Selection by effective electron mass among crystals that contain tin

Target for this search: an effective electron mass of 1.65 mₑ, within 0.02 mₑ, among 12 crystals that contain tin. The candidates are calculated one by one with TPSS in VASP.

The candidates and their band gap, as obtained in earlier calculations, are as follows.

```
candidate	structure	band gap (eV)
ScTaSn2O6	Amm2	2.314
MgSnSbP	I2_12_12_1	0.529
Sr3Ti2SnO9	P4/mmm	1.942
MgCdSnO3	Pmm2	0.790
ZnSnO3	R3c	1.302
SnO2	rutile	0.973
KLaSn2O6	P4/mmm	1.529
Na2SnCl6	Fm-3m	2.644
MgSn2TeO6	Fm-3m	2.111
Y4Hf2TiSnO14	C2/m	3.133
SnO2	Pbca	1.162
HfTiSn2O6	Fm-3m	1.787
```

Among crystals that contain tin, a larger band gap has in earlier results mostly gone with a larger effective electron mass, and the selection is made accordingly. The first calculation, for Na2SnCl6, yielded 0.49 mₑ. The value lies below the target. The next calculation was for Y4Hf2TiSnO14, which has a larger band gap (3.133 eV), and the result was 1.66 mₑ. This identifies the crystal in question, and no further candidates were examined.